The aim is to identify, among 16 crystals of space group Pmmm, one whose maximum zone-centre phonon frequency without LO shift equals 398 cm⁻¹ within 20 cm⁻¹. Each candidate is calculated separately in UPET using PET-MAD-S 1.6.

For each candidate, the volume per atom is available from earlier work and appears in the table below.

| candidate | volume per atom (Å³) |
|---|---|
| SnPb3F10 | 13.88 |
| Pb4SeS3 | 27.47 |
| ZnTlCuSb2 | 25.22 |
| CsKCa2As2 | 38.34 |
| HfTa3C4 | 11.39 |
| Ti3NbSi2Ge2 | 15.44 |
| TaNbW2 | 16.89 |
| TiTa2NbAl12 | 15.65 |
| Y2PICl2 | 29.35 |
| AgPtW3Mo3 | 15.64 |
| CsGeI2Br | 39.28 |
| Ti3NbSi4 | 14.80 |
| ZrTi3Si4 | 15.42 |
| Ru3WO8 | 10.67 |
| Y3ScGa2N6 | 12.76 |
| HfNbSiGe | 17.25 |

In earlier results for crystals of space group Pmmm, those with a larger volume per atom have, for the most part, a lower maximum zone-centre phonon frequency without LO shift. The selection of candidates takes this into account.

For the first candidate, Ti3NbSi2Ge2, the calculation yields 374 cm⁻¹. This lies below the target. With its smaller volume per atom of 13.88 Å³, SnPb3F10 is calculated next and gives 491 cm⁻¹. That is too high, so the next candidate has a larger volume per atom: ZrTi3Si4, at 15.42 Å³. It gives 386 cm⁻¹. The result is within the tolerance, and the search ends with this crystal.